Among 14 crystals that contain yttrium, we seek a band gap of 1.9 eV, within 0.2 eV. Each trial is one vdW-DF-cx calculation in SIESTA. The structures had been relaxed beforehand with a different method, r2SCAN.

Known beforehand is the mean atomic mass of every candidate:

| candidate | structure | mean atomic mass (u) |
|---|---|---|
| Y2Sc2InN5 | Immm | 45 |
| YRe2SiC | Cmcm | 100 |
| YAl3O6 | C2/m | 27 |
| YSc4InN6 | Amm2 | 39 |
| YSc3In2N6 | Amm2 | 45 |
| LuYSi2O7 | C2/c | 39 |
| LuYSi2O7 | C2/m | 39 |
| LaYIn2O6 | P4/mmm | 55 |
| LaYAl2O6 | Imm2 | 38 |
| YGa5Co | P4/mmm | 71 |
| Y4Zr3HfO14 | R-3m | 47 |
| LuYSi2O7 | C2 | 39 |
| YScC3N6 | Cm | 23 |
| YSc2AlO6 | P-6m2 | 30 |

For crystals that contain yttrium, earlier results show that those with a higher mean atomic mass mostly have a smaller band gap, so the choice follows mean atomic mass.

Candidate 1 is YAl3O6, which gives 4.6 eV.

Since the value is too high, LaYIn2O6 follows, its mean atomic mass being higher at 55 u. It yields 1.8 eV.

The search ends here: this crystal is the one sought, after two runs.